Among 9 crystals of two elements, we look for one with a density of 8.941 g/cm³ within 0.200 g/cm³. The density is calculated for one candidate at a time with PBEsol in VASP 6.6.1. The mean atomic mass of each candidate is already known and is listed below.

| candidate | structure | mean atomic mass (u) |
|---|---|---|
| P2C | Pa-3 | 25 |
| MnHg | CsCl type | 128 |
| In3Ni2 | P-3m1 | 92 |
| TiNb | P-3m1 | 70 |
| V3Si | Fm-3m | 45 |
| HfO2 | I4_1/amd | 70 |
| Cu7Rh | P-6m2 | 68 |
| ZrB2 | P6/mmm | 38 |
| TiRu2 | I4_1/amd | 83 |

Earlier results for crystals of two elements show that those with a higher mean atomic mass mostly have a higher density. This guides the choice among the candidates.

Starting with TiNb, the result is 6.763 g/cm³. Since the value is too low, In3Ni2 is taken next for its higher mean atomic mass of 92 u. The result is 8.847 g/cm³. The result agrees with the target of 8.941 g/cm³ within the tolerance. This crystal is the one looked for.